In this protocol the strain along [001] under uniaxial stress is varied until the transverse strain of Ag (fcc), calculated with PBE in GPAW, matches 0.5 % within 0.1 %. The setup permits computations at -2, -1, +1 and +2 %, and no further settings are included in the series.

At -2 %, the starting point of the search, the result is 0.9 %. As the current result is too high and a crystal that is stretched in one direction usually shrinks across it, the search continues on the side this indicates, with -1 %. That run gives 0.4 %. The target of 0.5 % is thus met within the tolerance, which concludes the search.